**Finding the biaxial strain in the (100) plane that gives Zr2N2O (I4/mmm) its wanted mean nearest-neighbour distance**

At which biaxial strain in the (100) plane does the mean nearest-neighbour distance of Zr2N2O (I4/mmm) reach 2.0612 Å, within 0.0007 Å? Calculations with PET-OMat-S in UPET answer this. Only the settings 0, +1, +2 and +3 % are available for a run, and the search stays within them.

Starting at 0 %, we find 2.0483 Å. At this point the value is too low. The next run uses +1 %, because stretching a crystal usually moves its atoms apart, and it gives 2.0519 Å.

A straight line through the last two runs reaches the target at about +3.6 %. The nearest available setting is +3 %, and it gives 2.0614 Å. The result falls within the tolerance, which completes the search.